The biaxial strain in the (0001) plane is varied for MnNiP (P-62m). The aim is a maximum atomic spin moment of 2.469 μB, with a tolerance of 0.004 μB. VASP computes each run with PBE. We can run the calculation at -1.6, -0.8, 0, +0.8 and +1.6 %, and at no other setting.

At 0 %, the first run yields 2.434 μB.

The result falls short of the target. We need a second point to see the trend. At −1.6 %, the value is 2.381 μB.

Draw a straight line through the last two points. It meets the target near +1.06 %. At +0.8 %, the closest setting, we get 2.451 μB.

From the last two runs, a straight line gives about +1.42 %. We take +1.6 %, the nearest setting. It returns 2.466 μB.

This is close enough. The search is complete after four runs.